This search looks for the share of Si replaced by Sn that brings the volume per atom of Si2GeN4 (P2_1/m) to 13.214 Å³ (tolerance 0.200 Å³). Calculations use MACE-MPA-0+D3(BJ) in MACE 0.3.16. The available settings are limited to 0, 25, 50, 75 and 100 %, and the answer must be sought among these.

Run 1 at 100 % gives 15.252 Å³. Since the first run already used an extreme setting and its value was too high, the search can only move one way. 75 % is next and gives 14.216 Å³.

A straight line through the last two runs hits the target at about 51 %. The nearest available setting is 50 %, which gives 13.106 Å³. That matches 13.214 Å³ within the tolerance. Search finished.